## Finding a target formation energy among crystals that contain aluminium

Target: a formation energy of -0.798 eV/atom, tolerance 0.040 eV/atom, among 13 crystals that contain aluminium. The calculations use r2SCAN in VASP and treat one candidate at a time. The mean nearest-neighbour distance of each candidate is known from earlier calculations and appears below.

\begin{tabular}{lr}
\hline
candidate & mean nearest-neighbour distance (Å) \\
\hline
Al3SbAsP (C222\_1) & 2.453 \\
Al4CoCu2Pt (Cmmm) & 2.528 \\
AlGaAg2S4 (I-4) & 2.336 \\
Ti3V3Al2C4 (P3m1) & 2.178 \\
AlCuAg2 (C2/c) & 2.617 \\
TiAl3Co3Mo (R-3m) & 2.613 \\
TaAlS4 (I4\_1md) & 2.363 \\
NbAlO4 (P-4m2) & 1.896 \\
AlGa3Sb2As2 (Pmm2) & 2.543 \\
Ti2AlPt (P3m1) & 2.699 \\
Al3Sb2As4P (Imm2) & 2.507 \\
Cr2AlB (P6\_3/mmc) & 2.157 \\
Mg2AlTl (F-43m) & 3.068 \\
\hline
\end{tabular}

Earlier results on crystals that contain aluminium guide the selection. Where the mean nearest-neighbour distance is larger, the formation energy is mostly higher as well. The first candidate is AlGa3Sb2As2, with a formation energy of -0.333 eV/atom. Since the value is too high, we choose AlGaAg2S4, whose mean nearest-neighbour distance is smaller at 2.336 Å. Its result is -0.780 eV/atom. This crystal is the one the search looks for, and the search ends after two runs.